A crystal with a chosen substitution energy among antimony-doped crystals that contain phosphorus

Among 10 antimony-doped crystals that contain phosphorus, one with a substitution energy of 1.19 eV is sought. The tolerance is 0.07 eV. Candidates are calculated one after the other with r2SCAN in VASP.

The table below shows the change in volume per atom for each candidate. These values come from earlier calculations.

| candidate | crystal structure | defect | change in volume (%) |
|---|---|---|---|
| InP | rock salt | Sb-doped, cell of 32 atoms | 2.3 |
| Al5As2P3 | R3m | Sb-doped, cell of 30 atoms | 1.8 |
| ZrNiP2 | P4/nmm | Sb-doped, cell of 32 atoms | 2.3 |
| Ta4As3P | C2 | Sb-doped, cell of 32 atoms | 1.4 |
| In6As5P | P3m1 | Sb-doped, cell of 48 atoms | 0.9 |
| In2AsP | Pmn2_1 | Sb-doped, cell of 32 atoms | 1.4 |
| CdSiP2 | I-42d | Sb-doped, cell of 32 atoms | 3.1 |
| MgGeP2 | I-42d | Sb-doped, cell of 32 atoms | 2.2 |
| Ir2P | antifluorite | Sb-doped, cell of 24 atoms | 3.5 |
| AlGa2As2P | Imm2 | Sb-doped, cell of 30 atoms | 1.7 |

The candidates are antimony-doped crystals that contain phosphorus. For such antimony-doped crystals that contain phosphorus, earlier results link a larger change in volume per atom with a higher substitution energy in most cases. The choice relies on this link.

Sb-doped In2AsP is calculated first. Its substitution energy is 0.54 eV. That is too low. The next candidate has a larger change in volume per atom. It is Sb-doped MgGeP2, with a change in volume per atom of 2.2 %. It gives 1.63 eV. The last two results suggest, on a straight line, a change in volume per atom of about 1.9 %. The nearest candidate still open is Sb-doped Al5As2P3 (1.8 %). Its result is 1.20 eV. That is the crystal looked for. No further candidates are needed.